I wanted to find the pressure at which AlN (rock salt) has a band gap of 5.629 eV, give or take 0.010 eV, and used r2SCAN in the unnamed plane-wave code to get there. For this I'm restricted to runs at 0, 1.5, 3 and 6 GPa.

I started at 0 GPa and got 5.521 eV. A run at one limit of the range gave a value that is too low. The search can only move inward from there. Next comes 3 GPa, with a result of 5.629 eV. This is close enough to 5.629 eV, so no further runs were needed.